**Screening crystals of space group P4/mmm for a target Debye temperature**

Among 9 crystals of space group P4/mmm, I am looking for one with a Debye temperature of 568 K, within 8 K. I calculate the Debye temperature one candidate at a time with PBEsol in VASP 6.6.1.

I start from earlier calculations, which give the volume per atom for every candidate:

| candidate | volume per atom (Å³) |
|---|---|
| Cd4Te3Se | 26.0 |
| Mg2ZnCdO4 | 10.7 |
| Ba2NbFeO6 | 13.2 |
| TaW2Mo3 | 15.8 |
| AlCu2Mo3 | 13.9 |
| Ti2TaRu3 | 14.6 |
| ZnCdO2 | 11.6 |
| YSc2InN4 | 12.4 |
| Al3Cu | 14.7 |

Earlier results for crystals of space group P4/mmm show that those with a larger volume per atom mostly have a lower Debye temperature, and I used this to guide my choice.

I started with Ba2NbFeO6. Its Debye temperature comes out as 518 K.

The value is below the target. I therefore chose ZnCdO2, with its smaller volume per atom of 11.6 Å³, and got 398 K.

For ZnCdO2 the value moved the wrong way, contrary to what the rule of thumb suggests. So the volume per atom does not decide everything, and I carry on. Since the result is too low, I moved to Mg2ZnCdO4, whose volume per atom is smaller at 10.7 Å³. The result is 568 K.

I therefore ended the search here, since this is the crystal I set out to find.